Goal: among 11 crystals of space group P4_2/mmc, find one whose elastic constant C12 is 53 GPa, allowing 6 GPa either way. We run PBEsol in VASP for one candidate at a time. The table below lists the volume per atom for each candidate, as found in earlier calculations.

```
candidate  volume per atom (Å³)
PbS                       30.79
ReW3                      15.65
PdS                       18.38
AgO                       14.26
PtS                       18.31
NiS                       15.28
PbO                       19.73
NiO                        9.60
PtTe                      26.12
CuS                       17.47
TaW3                      16.39
```

In earlier results for crystals of space group P4_2/mmc, the crystals with a lower elastic constant C12 were mostly the ones with a larger volume per atom, so we use the volume per atom to guide the search. Starting with PtTe, we get 36 GPa. Too low, so the next candidate should have a smaller volume per atom. We take PbO (19.73 Å³) and get 17 GPa. The result for PbO went the wrong way, so the volume per atom alone does not decide it. We continue with the search. To bring the value up, we choose a crystal with a smaller volume per atom, namely TaW3 (16.39 Å³). The result is 160 GPa. A straight line through the last two results puts the target at a volume per atom of about 18.89 Å³. Of the candidates left, PdS comes nearest (18.38 Å³), and it gives 56 GPa. This crystal meets the target of 53 GPa within the tolerance, and the search ends.